### Substitution energy across germanium-doped crystals that contain aluminium and the search for a target value

We want to find, among 10 germanium-doped crystals that contain aluminium, one with a substitution energy of 0.51 eV, give or take 0.10 eV. I calculate the substitution energy with PBE in the unnamed plane-wave code for one candidate after the other.

The table below lists the distance to the site's neighbours for each candidate, taken from earlier calculations.

```json
[
  {"candidate": "ScAlGa2N4", "crystal structure": "P-42m", "defect": "Ge-doped, cell of 32 atoms", "mean distance to neighbours (Å)": 1.925},
  {"candidate": "TiTaAl4", "crystal structure": "Amm2", "defect": "Ge-doped, cell of 36 atoms", "mean distance to neighbours (Å)": 2.862},
  {"candidate": "Al2AsP", "crystal structure": "Cm", "defect": "Ge-doped, cell of 48 atoms", "mean distance to neighbours (Å)": 2.474},
  {"candidate": "Al3BN4", "crystal structure": "Cmc2_1", "defect": "Ge-doped, cell of 64 atoms", "mean distance to neighbours (Å)": 1.894},
  {"candidate": "AlGa3In2As6", "crystal structure": "P3m1", "defect": "Ge-doped, cell of 48 atoms", "mean distance to neighbours (Å)": 2.569},
  {"candidate": "AlGaIn2P4", "crystal structure": "P3m1", "defect": "Ge-doped, cell of 32 atoms", "mean distance to neighbours (Å)": 2.478},
  {"candidate": "Al4GaP5", "crystal structure": "Imm2", "defect": "Ge-doped, cell of 30 atoms", "mean distance to neighbours (Å)": 2.434},
  {"candidate": "Al3Cu2", "crystal structure": "P-3m1", "defect": "Ge-doped, +1.6% biaxial strain in the (0001) plane, cell of 45 atoms", "mean distance to neighbours (Å)": 2.800},
  {"candidate": "Al2Ga2InSb5", "crystal structure": "R3m", "defect": "Ge-doped, cell of 40 atoms", "mean distance to neighbours (Å)": 2.524},
  {"candidate": "AlN", "crystal structure": "zinc blende", "defect": "Ge-doped, cell of 54 atoms", "mean distance to neighbours (Å)": 1.904}
]
```

Among germanium-doped crystals that contain aluminium, a larger distance to the site's neighbours has mostly gone with a lower substitution energy in earlier results. That helped decide which candidate to try. The first candidate was Ge-doped Al4GaP5, with a substitution energy of 2.06 eV. The value is too high, so the next choice was Ge-doped TiTaAl4, whose distance to the site's neighbours is larger at 2.862 Å. It came out at 0.48 eV. That matches the target of 0.51 eV within the tolerance, so this is the crystal I was looking for. It took two runs to find it.